## Reaching a wanted band gap in K2TaNbO6 (Pm) by adjusting the biaxial strain in the (001) plane

Our aim is to find the biaxial strain in the (001) plane at which K2TaNbO6 (Pm) has a band gap of 1.881 eV, within 0.010 eV. To this end we carry out a series of PBEsol calculations in the unnamed plane-wave code. In answering this, we are restricted to the settings at which a run can be made, namely -2.25, -1.5, -0.75 and 0 %.

We begin at 0 %, where the calculation yields 1.956 eV. The first run was made at one end of the range of settings, and its value came out too high. Only settings on one side of it are left to try, so we turn next to -1.5 %, which gives 1.768 eV. If we draw a straight line through the last two results, it meets the target at roughly -0.60 %. We therefore run at -0.75 %, the closest setting available, and obtain 1.881 eV. The result therefore lies close enough to the target of 1.881 eV, and we stop after three runs.